We searched 10 crystals that contain sulfur for one with an effective hole mass of 0.7 mₑ, within 0.1 mₑ, calculating the effective hole mass of each candidate in turn with PBEsol+D3 in GPAW 26.7.0. All structures used here had first been relaxed with r2SCAN+D3(BJ). The band gap of each candidate was already known from earlier calculations and is listed below.

```json
[
  {"candidate": "Ga4In4Se7S", "structure": "P3m1", "band gap (eV)": 0.5},
  {"candidate": "HgS", "structure": "Pnma", "band gap (eV)": 1.4},
  {"candidate": "In4SeS3", "structure": "P1", "band gap (eV)": 1.1},
  {"candidate": "Ga7InSe7S", "structure": "P3m1", "band gap (eV)": 0.8},
  {"candidate": "H16C11S2", "structure": "P-1", "band gap (eV)": 1.7},
  {"candidate": "GaInS2", "structure": "C2/m", "band gap (eV)": 1.0},
  {"candidate": "Ga2TeS", "structure": "R3m", "band gap (eV)": 0.6},
  {"candidate": "Ga4Se3S", "structure": "Cm", "band gap (eV)": 1.1},
  {"candidate": "ZnPS3", "structure": "C2/m", "band gap (eV)": 2.0},
  {"candidate": "Al4Se3S", "structure": "P3m1", "band gap (eV)": 1.1}
]
```

We used a trend seen in earlier results for crystals that contain sulfur: a larger band gap mostly went with a larger effective hole mass. The calculation for the first candidate, Ga2TeS, gave 0.4 mₑ. The value fell short of the target, so the search turned to a crystal with a larger band gap, Ga7InSe7S at 0.8 eV. The result was 0.3 mₑ. With Ga7InSe7S, the result moved away from the target although the rule of thumb suggested otherwise, so the band gap was not the only factor at work. The search continued. With the result too low, we chose In4SeS3, whose band gap of 1.1 eV was larger. Its calculation gave 0.3 mₑ. The result was below the target, and we moved to a larger band gap with HgS (1.4 eV), which gave 0.7 mₑ. With this result close enough to 0.7 mₑ, the search among the crystals was complete.